### Finding the strain along [001] under uniaxial stress that gives Si4GeSnN8 (Pm) the wanted uniaxial stress

The target is a uniaxial stress of −6.11 GPa for Si4GeSnN8 (Pm), within 0.60 GPa, and the setting to be found is the strain along [001] under uniaxial stress. All runs use PBEsol in Quantum ESPRESSO. Calculations can be run only at the following settings: -3, -1.5, +1.5 and +3 %.

A first run at +3 % gives 6.20 GPa. So far the result is too high. It is known that more stretching needs more tensile stress, and this points to +1.5 % as the next setting. That run gives 2.95 GPa. Drawing a straight line through the last two results gives about −2.7 % for the target. The closest setting that can be run is −3 %. It gives −5.90 GPa. That is within the accepted range of the target, so the search finishes here.